### Finding the share of Sc replaced by Y that gives ScB2 (P6/mmm) a chosen lattice parameter c

Runs with r2SCAN in VASP 6.6.1 are used to find the share of Sc replaced by Y that brings the lattice parameter c of ScB2 (P6/mmm) to 3.793 Å, within 0.020 Å. Calculations are available only at 0, 25, 50, 75 and 100 %.

At 25 %, the first run gives 3.626 Å. This is too low, and one run does not show which way to go, so a second run follows at 0 %. It gives 3.535 Å. The last two runs, joined by a straight line, point to about 71 %. At 75 %, the nearest available setting, the value is 3.788 Å. The target is reached at 75 %, where the value is 3.788 Å.